**Tuning the mean nearest-neighbour distance of ZrSnPb2O6 (Pmm2) by biaxial strain in the (001) plane**

For ZrSnPb2O6 (Pmm2), the biaxial strain in the (001) plane that gives a mean nearest-neighbour distance of 2.1279 Å, within 0.0008 Å, is sought with PET-OMAD-S calculations in UPET 0.3.1. Available settings for runs: -1, -0.5, 0, +0.5 and +1 %, and none in between.

Starting at +1 % gives 2.1346 Å. Because stretching a crystal usually moves its atoms apart, a value that is too high points to 0 %. That setting gives 2.1275 Å. That meets the target of 2.1279 Å within tolerance. The search stops here, after two runs.